The question is at what biaxial strain in the (001) plane the density of ScInGeSe4 (I-4m2) equals 5.536 g/cm³, give or take 0.010 g/cm³. Each run is a PBEsol calculation in VASP 6.6.1. The available settings are 0, +1, +2 and +3 %, and no others.

The first run, at +2 %, gives 5.365 g/cm³. So far the result is too low. We know that stretching a crystal usually lowers its density. That points to 0 %, which gives 5.531 g/cm³. So the setting is 0 %, giving 5.531 g/cm³ against a target of 5.536 g/cm³. In total the search took two runs.